**Searching crystals that contain tin for a target mean nearest-neighbour distance**

This search looks for a mean nearest-neighbour distance of 2.22 Å, within 0.04 Å, among 17 crystals that contain tin. Each candidate is calculated in turn with LDA in CP2K.

Each candidate is listed with its known mean atomic mass.

```
candidate,structure,mean atomic mass (u)
GeSnSb4Te8,R-3m,121.4
Cd3SnTeSe3,P4mm,102.6
SiSn,C2/m,73.4
CsRbSnI6,P4_2/mmc,122.1
Si2SnC3,P3m1,35.2
Cd4SnSe5,R-3m,96.3
MgSnN2,R3m,42.8
CaCdSnO3,P4mm,53.2
SnSeS,P1,76.6
Ge5Sn,Cm,80.3
Ti3Sn,Cu3Au type,65.6
Cd2SnPb2Te5,R3m,139.6
Sn2NClF4,Pmmm,45.4
ZrGe2SnO6,R3m,45.1
Mg6GaSn,P4/mmm,41.8
SnSeS,P6_3mc,76.6
Si5Sn3,P-43m,62.1
```

The choice of candidates follows a trend in earlier results for crystals that contain tin. There, a higher mean atomic mass mostly comes with a larger mean nearest-neighbour distance.

The first candidate is Cd2SnPb2Te5. Its mean nearest-neighbour distance comes out as 3.05 Å. The result is too high. We therefore pick a crystal with a lower mean atomic mass: SiSn, at 73.4 u. It gives 2.45 Å. A linear estimate from the last two results suggests a mean atomic mass near 48.0 u. The closest remaining candidate is Sn2NClF4, with 45.4 u. Its result is 2.09 Å. Fitting a straight line to the last two results gives a mean atomic mass of about 55.5 u. Of the candidates left, CaCdSnO3 lies closest with 53.2 u. The calculation returns 2.21 Å. This lies within the tolerance, so this crystal is the one looked for.